Among 15 crystals that contain beryllium, the one with a minimum direct gap of 8.807 eV is to be found, to within 0.300 eV. The candidates are calculated one at a time in GPAW with LDA.

Before the search is started, the known values of formation energy for the candidates are listed, taken from earlier calculations.

| candidate | structure | formation energy (eV/atom) |
|---|---|---|
| BeCd2Te2S | I-4m2 | -0.431 |
| CaBe2P2 | P-3m1 | -0.795 |
| BeO | rock salt | -2.622 |
| BeHgS2 | P3m1 | -0.601 |
| Be4Te3Se | P-4m2 | -0.457 |
| BeGaAgS3 | P-1 | -0.652 |
| ZnBeHgS3 | P3m1 | -0.703 |
| ZnBeS2 | P3m1 | -1.010 |
| ZnBeTeSe | R3m | -0.541 |
| MgBeHgS3 | P3m1 | -0.879 |
| Be2SeS | P-4m2 | -1.000 |
| BeSO4 | I-4 | -2.173 |
| LiBeAs | P4/nmm | -0.510 |
| BeSnS2 | P3m1 | -0.661 |
| ZnBeS2 | P-4m2 | -1.032 |

From earlier results it is known that, for crystals that contain beryllium, the minimum direct gap is mostly smaller when the formation energy is higher. This rule, which is limited to crystals that contain beryllium, is followed here.

The calculation is first made for BeHgS2, giving 0.769 eV.

This result is too low, so a crystal with a lower formation energy is chosen next: BeO, whose formation energy is -2.622 eV/atom. It gives 8.875 eV.

With this crystal the target is reached, so no further candidates need to be calculated.